**Finding the biaxial strain in the (0001) plane that gives Sb2TeSe2 (R3m) a desired volume per atom**

The question here is at which biaxial strain in the (0001) plane the volume per atom of Sb2TeSe2 (R3m) reaches 28.523 Å³, within 0.050 Å³. Calculations with PBE+D3 in Quantum ESPRESSO 7.5 are used to answer it. Calculations are available only at the following settings: -2, -1, 0, +1 and +2 %.

Starting at 0 %, the result is 28.759 Å³. The value so far is too high. Since stretching a crystal usually gives it more volume, the next setting to try is -1 %, which gives 28.534 Å³. This is within the tolerance, so the search ends here after two runs.